# Locating a wanted maximum zone-centre phonon frequency without LO shift among crystals that contain germanium

Calculations with PET-MAD-S 1.6 in UPET are used to search 9 crystals that contain germanium for one whose maximum zone-centre phonon frequency without LO shift comes to 872.45 cm⁻¹, allowing a deviation of 20.00 cm⁻¹, with one candidate calculated at a time. The mean atomic mass of each candidate is already known and is listed in the table below.

```
candidate            mean atomic mass (u)
Pt2SiGe (Pmn2_1)                   122.72
Si2Ge2SnC (Cm)                      55.36
GeSnN2 (I-42d)                      54.84
Tl2GeSnCl6 (P4/mmm)                 81.28
ZrTi3Si4Ge4 (C2)                    53.14
SiGe3 (R-3m)                        61.49
Si2GeSb4 (P2_1/m)                   87.98
HfSi2GeO8 (C2/m)                    36.27
Ge3Sb4 (P31c)                      100.70
```

The choice of candidates is guided by earlier results for crystals that contain germanium, in which the maximum zone-centre phonon frequency without LO shift is mostly lower where the mean atomic mass is higher.

The first crystal calculated is SiGe3, which gives 464.56 cm⁻¹. The result is too low, so a candidate with a lower mean atomic mass is needed, and HfSi2GeO8, at 36.27 u, gives 880.13 cm⁻¹. It follows that this is the crystal being looked for, found after two runs.